Which pressure brings the band gap of TiO2 (C2/m) to 2.793 eV, within 0.004 eV, was established by successive PBEsol calculations with VASP 6.6.1. The underlying structures are those obtained from an earlier relaxation with PBE. Calculations are available only at 0, 2, 4 and 6 GPa, so the search is confined to these settings.

Starting at 0 GPa, the calculation gives 2.704 eV.

With the first run placed at one end of the range of settings and its result too low, the remaining candidates all lay on one side, and the following run, at 4 GPa, gave 2.763 eV.

According to a linear estimate from the last two runs, the target lies near 6.0 GPa. At 6 GPa, the nearest setting available, the calculation yields 2.792 eV.

This lies within the tolerance, and the search ended there.

In the table below, the runs described above appear in the sequence in which they were performed.

| pressure (GPa) | band gap (eV) |
|---|---|
| 0 | 2.704 |
| 4 | 2.763 |
| 6 | 2.792 |